Among 13 crystals that contain oxygen, a crystal with a density of 6.000 g/cm³, within 0.100 g/cm³, was sought. The density was calculated for one candidate at a time with PET-OMat-S in UPET 0.3.1. The mean atomic mass of each candidate, known beforehand, is listed below.

| candidate | mean atomic mass (u) |
|---|---|
| Sr2ZnMoO6 (Fm-3m) | 43 |
| Sr2NbRuO6 (P4/mmm) | 47 |
| LaRu2SbO6 (R3) | 56 |
| CaTiO3 (I4/mcm) | 27 |
| NaLiI6O16 (P-4) | 44 |
| NiCO3 (R-3c) | 24 |
| CdCuO2 (P-4m2) | 52 |
| CrW3O12 (P4) | 50 |
| VCrO4 (Cmcm) | 28 |
| MgTiGeO5 (Amm2) | 28 |
| Mg3ZnO4 (Pmm2) | 25 |
| Al2SiGeO7 (Cm) | 24 |
| SrHgO2 (R-3m) | 80 |

The choice of candidates relied on earlier results for crystals that contain oxygen, in which the density is mostly higher where the mean atomic mass is higher. The first candidate is CdCuO2, with a density of 6.964 g/cm³. This is above the target, so a crystal with a lower mean atomic mass was chosen next: Sr2ZnMoO6, whose mean atomic mass is 43 u. It gives 5.576 g/cm³. A straight line through the last two points reaches the target at a mean atomic mass of about 46 u. Among the candidates not yet calculated, Sr2NbRuO6 (47 u) is closest and yields 5.887 g/cm³. Linear estimate: a mean atomic mass of about 48 u. Nearest remaining candidate: CrW3O12, with 50 u. Result: 5.995 g/cm³. This crystal is the one sought, and the search ends after four runs.